## A target longitudinal speed of sound among crystals of space group Amm2

Using UPET 0.3.1 and PET-OMat-S+D3(BJ), the longitudinal speed of sound of 10 crystals of space group Amm2 is calculated one candidate at a time until a value of 4.461 km/s within 0.100 km/s is found.

Values of mean atomic mass, already known, are tabulated for the candidates below.

```json
[
  {"candidate": "GaBAsN", "mean atomic mass (u)": 42},
  {"candidate": "ZnCd3Se3S", "mean atomic mass (u)": 84},
  {"candidate": "In2IBr", "mean atomic mass (u)": 109},
  {"candidate": "Al4P3N", "mean atomic mass (u)": 27},
  {"candidate": "Mg2CdHgSeS3", "mean atomic mass (u)": 67},
  {"candidate": "AlIn3Sb2P2", "mean atomic mass (u)": 85},
  {"candidate": "Al4AsP3", "mean atomic mass (u)": 34},
  {"candidate": "AlGaIn2Sb3As", "mean atomic mass (u)": 96},
  {"candidate": "Si3Ge4Pb", "mean atomic mass (u)": 73},
  {"candidate": "InBAsN", "mean atomic mass (u)": 54}
]
```

Earlier results for crystals of space group Amm2 show that those with a higher mean atomic mass mostly have a lower longitudinal speed of sound. For crystals of space group Amm2, this is used to guide the choice. The search starts with ZnCd3Se3S, which gives 3.782 km/s. As the last value lies below the target, Si3Ge4Pb, with a lower mean atomic mass of 73 u, follows. It yields 4.468 km/s. This crystal is therefore the one sought, and the search ends after two runs.